The mean nearest-neighbour distance of CdTe (wurtzite) should come to 2.8070 Å, within 0.0020 Å. Runs with SevenNet-l3i5+D3(BJ) in SevenNet 0.13.0 search for the biaxial strain in the (11-20) plane that gives it. Settings are limited to -2, -1, 0, +1 and +2 %.

The search starts at 0 %, which gives 2.8270 Å. Stretching a crystal usually moves its atoms apart. With the current value too high, the next setting is -1 %, which yields 2.8172 Å. A straight line through the two latest runs hits the target at about -2.0 %. At -2 %, the nearest available setting, the result is 2.8079 Å. With this result inside the tolerance, the search is complete.